For Ga6In6TeSe9S2 (P31m), we are looking for the biaxial strain in the (0001) plane that gives a mean nearest-neighbour distance of 2.576 Å within 0.002 Å. Each run is a PBE+D3(BJ) calculation in GPAW. We can carry out the calculations at 0, +1.2, +2.4 and +3.6 %, and at no other settings.

The first run, at 0 %, gives 2.553 Å. So far the result is too low. Since stretching a crystal usually moves its atoms apart, we moved to +1.2 % next, and that gave 2.564 Å. From the last two points, a straight line hits the target at roughly +2.5 %. The closest setting on offer is +2.4 %, with a result of 2.575 Å. We are now within the tolerance of the target, so no further runs are needed. In total the search took three runs.